Finding the biaxial strain in the (001) plane that gives GaCuSe2 (I-42d) a chosen strain normal to the plane

The biaxial strain in the (001) plane is varied until the strain normal to the plane of GaCuSe2 (I-42d), calculated with PET-OMAD-S in UPET, lies within 0.2 % of -1.1 %. Calculations are available only at -1.6, -0.8, +0.8 and +1.6 %.

The first run, at -0.8 %, gives 1.0 %.
So far the result is too high, and a crystal that is stretched in a plane usually gets thinner across it. The search therefore continues with +0.8 %, giving -1.0 %.
That is close enough to -1.1 %. The search needed two runs in all.